**Selecting a crystal by formation energy from among crystals that contain silicon**

Which of the 16 crystals that contain silicon has a formation energy of -0.47 eV/atom, to within 0.04 eV/atom? The formation energy is calculated for one candidate at a time with PBE in GPAW.

Each candidate's volume per atom has already been calculated. The values are summarised in the table below.

```
candidate    structure  volume per atom (Å³)
Si3Ge               R3                  21.2
SiGeSn2             Pm                  28.8
SiGe3               Cm                  22.9
TiWSi4            F222                  13.9
VNiSi2Ge2         F222                  13.9
W2MoSi4Ge2          Cm                  14.3
TaNb2Si6          C222                  14.7
Si5SnC2          P-42m                  16.1
Co2PdSi6          Immm                  14.0
Ta3Si5Ge8         Pmm2                  22.6
Si3Ge3SnC          R3m                  20.2
Ta2PtWSi3Ge         Pm                  15.5
PdSi            P4/nmm                  14.5
SiGeSn2           C2/m                  28.5
CoNi3Si4            R3                  11.3
ZnSiP2           I-42d                  19.4
```

Earlier results for crystals that contain silicon show that those with a larger volume per atom mostly have a higher formation energy, and this guides the choice of the next candidate.

We begin with Si3Ge, which gives 0.03 eV/atom. Too high. The next choice is VNiSi2Ge2, whose volume per atom of 13.9 Å³ is smaller, and it yields 0.02 eV/atom. The result lies above the target. We therefore move to a smaller volume per atom and try CoNi3Si4 (11.3 Å³), which gives -0.45 eV/atom. With this result inside the tolerance, the crystal sought has been found.